# Dependence of the lattice parameter a of NaSc3HgSb4 (P-43m) on the share of Sb replaced by As

The aim here is to find the share of Sb replaced by As that gives NaSc3HgSb4 (P-43m) a lattice parameter a of 6.6071 Å within 0.0200 Å. All calculations were done with PET-OMat-S in UPET. Only 0, 25, 50, 75 and 100 % can be used as settings.

At 75 %, the first calculation yields 6.3970 Å. The first result lies below the target. To find out which way to go, I made a second run at 25 % and obtained 6.6148 Å.

That is close enough to the target of 6.6071 Å, and no further runs were needed. By interpolation between the runs, the value of exactly 6.6071 Å corresponds to roughly 26.8 %.